Our goal is a Young's modulus of 179.26 GPa, within 9.00 GPa, and the candidates are 9 crystals that contain yttrium. Each is calculated separately with PET-OMat-S using UPET.

The table below lists, for each candidate, the formation energy obtained in earlier calculations.

```
candidate	structure	formation energy (eV/atom)
YPd3	Cu3Au type	-0.8682
YScN2	Fd-3m	-1.8285
LiYS2	I-42d	-1.6770
YScGaInN4	P2/m	-0.7951
LuY2Cd3	P-3m1	-0.3457
YAl2InN4	P-42m	-0.9595
YPt2	cubic Laves	-1.1070
YN	rock salt	-1.7887
Lu2YCd3	P-3m1	-0.3239
```

The choice of candidates is guided by what earlier results show for crystals that contain yttrium, namely that those with a higher formation energy mostly have a lower Young's modulus.

Our first calculation is for LuY2Cd3, and it returns a Young's modulus of 70.16 GPa. That result is too low, so a crystal with a lower formation energy comes next: YPd3, whose formation energy is −0.8682 eV/atom. It gives 127.11 GPa. Being below the target, the result points toward a lower formation energy, so we calculate YPt2 (−1.1070 eV/atom) and find 175.23 GPa. With that, the search is over, since this crystal matches the target within the tolerance after three runs.